In this exercise, the strain along [111] under uniaxial stress is varied until the uniaxial stress of LaAlO3 (cubic perovskite) lies within 0.600 GPa of −6.315 GPa. The uniaxial stress is calculated with PW91 in GPAW. Keep in mind that calculations are possible at -1.6, -0.8, +0.8 and +1.6 % only.

We start at +0.8 % and obtain 2.835 GPa. So far the result is too high, and it is known that more stretching needs more tensile stress. The search therefore continues with −1.6 % and obtains −5.988 GPa. With this, the result is within the tolerance and we stop after two runs.